Picking a crystal by Fermi velocity from crystals that contain niobium

Among 11 crystals that contain niobium, I want the one whose Fermi velocity comes to 7.06 ×10⁵ m/s within 0.20 ×10⁵ m/s. The Fermi velocity is calculated with vdW-DF-cx in SIESTA, candidate by candidate. Before these calculations I had relaxed all crystal structures with r2SCAN. The mean atomic mass of each candidate, known before the search:

| candidate | structure | mean atomic mass (u) |
|---|---|---|
| TaNb | Cmmm | 136.93 |
| ZrNbSiC | R3m | 56.06 |
| NbRe | Cmmm | 139.56 |
| NbAl3 | I4/mmm | 43.46 |
| NbMo | Cmmm | 94.43 |
| NbNi3 | I4/mmm | 67.25 |
| HfNbSiC | R3m | 77.87 |
| NbAlSiC | R3m | 40.00 |
| Nb2SiC | R-3m | 56.48 |
| TiNbSiC | R3m | 45.22 |
| NbW | Cmmm | 138.37 |

My choice follows earlier results for crystals that contain niobium, in which a higher mean atomic mass mostly came with a higher Fermi velocity. I begin with NbAlSiC and get 5.82 ×10⁵ m/s. Since the value is too low, I pick NbNi3, whose mean atomic mass is higher at 67.25 u. Result: 3.97 ×10⁵ m/s. Against the rule of thumb, NbNi3 takes me further from the target. The mean atomic mass alone does not decide it, and I go on. Since the value is too low, I pick TaNb, whose mean atomic mass is higher at 136.93 u. Result: 5.28 ×10⁵ m/s. Too low, so next a crystal with a higher mean atomic mass: NbRe, at 139.56 u. It gives 7.13 ×10⁵ m/s. That is the one. I stop here.